Searching crystals that contain gallium for a chosen band gap

Which of 10 crystals that contain gallium has a band gap of 1.38 eV, to within 0.08 eV? We calculate the band gap for one candidate at a time, using LDA in GPAW.

The following table gives the mean atomic mass of each candidate. These values are already known.

```json
[
  {"candidate": "GaInSb2 (P-4m2)", "mean atomic mass (u)": 107},
  {"candidate": "Y5GaN6 (P-6m2)", "mean atomic mass (u)": 50},
  {"candidate": "ScGaN2 (P3m1)", "mean atomic mass (u)": 36},
  {"candidate": "Ga2SeS (P3m1)", "mean atomic mass (u)": 63},
  {"candidate": "AlGaIn2Sb4 (I-42m)", "mean atomic mass (u)": 102},
  {"candidate": "GaNi3N (Pm-3m)", "mean atomic mass (u)": 52},
  {"candidate": "Mg2GaAgS4 (I-42m)", "mean atomic mass (u)": 44},
  {"candidate": "GaCo (CsCl type)", "mean atomic mass (u)": 64},
  {"candidate": "AlGaBiAs (R3m)", "mean atomic mass (u)": 95},
  {"candidate": "Al3GaAsP3 (Cm)", "mean atomic mass (u)": 40}
]
```

Earlier results for crystals that contain gallium show that those with a higher mean atomic mass mostly have a smaller band gap. We use this to guide our choice.

1. First, ScGaN2: the calculation gives 2.28 eV.
2. Too high. Following the rule of thumb, we move to a higher mean atomic mass and try GaCo (64 u), which gives 0.00 eV.
3. We are below the target, so we go to Al3GaAsP3, whose mean atomic mass is lower at 40 u. This gives 1.37 eV.

This is close enough, so this crystal is our answer after three runs.